Setting the band gap of W3MoSe8 (Imm2) by variation of biaxial strain in the (001) plane

The question addressed was at what biaxial strain in the (001) plane the band gap of W3MoSe8 (Imm2) would be 1.28 eV, with a tolerance of 0.01 eV. It was answered by a series of GFN1-xTB calculations in tblite. Runs were possible only at the following settings: -1, -0.5, 0, +0.5 and +1 %.

The search began at 0 %, where the result was 1.24 eV. The result fell short of the target. With only one run, the direction of change was not yet known, so a further run was made at +1 %, which gave 1.32 eV. The last two results, joined by a straight line, pointed to roughly +0.50 %. Since +0.5 % was the nearest available setting, the run was made there, giving 1.28 eV. The value was within the tolerance, so the search concluded after three runs.